The goal is a strain normal to the plane of 0.449 % for GeO2 (P4_2/mnm), within 0.100 %. The setting varied is the biaxial strain in the (001) plane. Calculations use PBEsol in Quantum ESPRESSO 7.5. Calculations are restricted to the settings -1.6, -0.8, +0.8 and +1.6 %.

A first calculation is made at −1.6 %. It returns 1.073 %.
The value so far is too high. Since a crystal that is stretched in a plane usually gets thinner across it, the next setting is taken from the side this points to. That setting is −0.8 %. It gives 0.518 %.
The run at −0.8 % gives 0.518 %. This meets the target of 0.449 %. The search took two runs.